The task is to find, among 11 crystals that contain scandium, a crystal whose density is 4.58 g/cm³ within 0.10 g/cm³. Each candidate is computed in turn with SevenNet-0 in SevenNet. The table gives the known mean atomic mass of the candidates.

| candidate | mean atomic mass (u) |
|---|---|
| Sc2ZnN2F2 (F-43m) | 31.6 |
| Sc2InNi2 (P4/mbm) | 64.4 |
| Sc2TaNbAgAu (Cm) | 111.4 |
| Y3Sc2GaN6 (P4mm) | 42.5 |
| ScGa2InN4 (P2/m) | 44.4 |
| KScZr2O6 (Pmm2) | 36.2 |
| Sc2Al3In2N7 (R3m) | 35.6 |
| YScTa2O8 (Cm) | 52.0 |
| YSc3AlN5 (R3m) | 32.1 |
| KScSn2O6 (Pmm2) | 41.7 |
| MgSc2N2F2 (F-43m) | 25.7 |

Since earlier results for crystals that contain scandium show that a higher mean atomic mass mostly comes with a higher density, the mean atomic mass serves as a guide.

For ScGa2InN4, the first candidate, the result is 6.61 g/cm³.

To bring the value down, MgSc2N2F2 is calculated (mean atomic mass 25.7 u, lower): 3.12 g/cm³.

Next, a linear estimate gives a mean atomic mass of about 33.5 u, and YSc3AlN5, with 32.1 u, is the closest candidate left. It gives 4.62 g/cm³.

With this crystal the search ends after three runs.